The question is at which share of O replaced by S the density of MgO (rock salt) reaches 2.92 g/cm³, within 0.04 g/cm³. I approached it with SevenNet-l3i5 calculations in SevenNet 0.13.0. Calculations can only be run at the following settings: 0, 25, 50 and 100 %.

At 100 %, the calculation gives 2.62 g/cm³. With the first run at the end of the available range giving a value that is too low, all remaining settings lie on one side of it. Of these, 25 % is tried next and gives 3.21 g/cm³. Linearly, the target would be reached at about 62 %. The nearest setting available is 50 %, and it yields 2.90 g/cm³. That is close enough to the target of 2.92 g/cm³, and the search concludes after three runs.